Calculations with PBEsol in SIESTA are used to search 12 single layers that contain bromine for an ionisation energy of 6.43 eV, within 0.05 eV. One candidate is calculated at a time.

The table below lists the band gap of each candidate, as known from earlier calculations.

| candidate | band gap (eV) |
|---|---|
| TiBrN | 0.505 |
| HfBrN | 1.986 |
| MgBr2 | 5.107 |
| Mg2Br3Cl | 5.174 |
| Mg4IBr7 | 4.617 |
| ZrBrN | 1.686 |
| Zn2Br3Cl | 3.739 |
| Mg4I5Br3 | 3.720 |
| SnPbBr4 | 2.242 |
| GeBrN | 1.512 |
| SnBrN | 1.312 |
| SnPbI2Br2 | 2.071 |

Among single layers that contain bromine, a larger band gap has in earlier results mostly gone with a higher ionisation energy. The choice of candidates is guided accordingly.

1. The first candidate is Zn2Br3Cl, whose ionisation energy comes out as 6.97 eV.
2. To lower the result, the next crystal has a smaller band gap: ZrBrN, at 1.686 eV. Its calculation gives 6.34 eV.
3. A linear estimate from the last two results places the target near a band gap of 1.979 eV. The closest remaining candidate is HfBrN, at 1.986 eV. Its result is 6.07 eV.
4. The result for HfBrN moved away from the target, contrary to the rule of thumb. This indicates that the band gap is not the sole factor. The search continues. With the result too low, a candidate with a larger band gap is selected, namely Mg4I5Br3 at 3.720 eV. It yields 6.42 eV.

This crystal meets the target of 6.43 eV within the tolerance and is the one sought.